Which of 11 crystals of three elements has a band gap of 7.590 eV, within 0.200 eV? The band gap is calculated for one candidate at a time, with HSE03 in the unnamed code. Geometry relaxation was done separately, using PBEsol.

Already available for all candidates: the mean atomic mass.

\begin{tabular}{lrr}
\hline
candidate & structure & mean atomic mass (u) \\
\hline
GaInAs2 & R3m & 83.6 \\
Y3InN4 & I4/mmm & 54.7 \\
GaIn3As4 & P3m1 & 89.2 \\
MgCuO2 & R-3m & 30.0 \\
Zr4Sb4C & I4/mmm & 96.0 \\
Ge3SnSe4 & Pm-3m & 81.6 \\
CdSO4 & Pmn2\_1 & 34.7 \\
CaSO4 & Pmn2\_1 & 22.7 \\
Ga4SbAs3 & P-43m & 78.2 \\
InAu12Sb3 & Fmm2 & 177.7 \\
YTaO4 & C2/c & 55.6 \\
\hline
\end{tabular}

Among crystals of three elements, a higher mean atomic mass mostly goes with a smaller band gap. This is known from earlier results. The search uses it to pick candidates.

Candidate 1 is GaInAs2. The calculated band gap is 0.333 eV.

The value is too low, so the search moves to a lower mean atomic mass. CaSO4 has 22.7 u, and its result is 7.593 eV.

This is the crystal that was looked for. The search ends here.